## Finding the share of Si replaced by C at which Si3Ge4Sn3 (Cm) reaches a wanted formation energy

Question: for which share of Si replaced by C is the formation energy of Si3Ge4Sn3 (Cm) equal to 0.47 eV/atom, within 0.03 eV/atom? I settle it with calculations at the PBEsol level in SIESTA. For the calculations, I am limited to 0, 33.3, 66.7 and 100 %.

My first calculation is at 0 %, and the result is 0.08 eV/atom.

I began with the setting at the end of the range. The value there is too low, so the remaining candidates all lie on one side, and I continue with 33.3 %, which gives 0.28 eV/atom.

From the last two points, a straight line gives roughly 65 %. The closest setting I can use is 66.7 %, and it gives 0.48 eV/atom.

With this I have met the target of 0.47 eV/atom after three runs.